## Picking out one of the crystals of three elements by its volume per atom

So here's the problem: of 14 crystals of three elements, which one has a volume per atom of 21.417 Å³, to within 1.000 Å³? We'll compute the volume per atom one candidate at a time, with WC in SIESTA.

Here's the mean atomic mass of each candidate, known before we start.

```
candidate  structure  mean atomic mass (u)
InAlSb2          R3m                 96.33
MgZn3O4        Pm-3m                 35.56
Ti3VO8          C2/m                 26.88
GePbC           P3m1                 97.28
Rb2Co3S4        Fmmm                 52.89
SrCdF4        P4/mmm                 46.00
MgGeH6           R-3                 12.87
InTl2I3         Cmmm                150.71
Ga3InSb4         R3m                101.38
MoSO          P4/nmm                 48.00
InTlS2        I4/mcm                 95.83
ZnPbS2          R-3m                 84.17
CoMoSi4         Cmmm                 44.54
K4CdBi2         R-3m                 98.11
```

For crystals of three elements, the mean atomic mass and the volume per atom have mostly risen together in earlier results: a higher mean atomic mass, a larger volume per atom. That tells us where to look next.

The first candidate is InTlS2, which gives 25.095 Å³.

The result is above the target, so we pick a crystal with a lower mean atomic mass, namely Rb2Co3S4 at 52.89 u, and get 21.184 Å³.

This is close enough to the target of 21.417 Å³, so the search can stop with this crystal.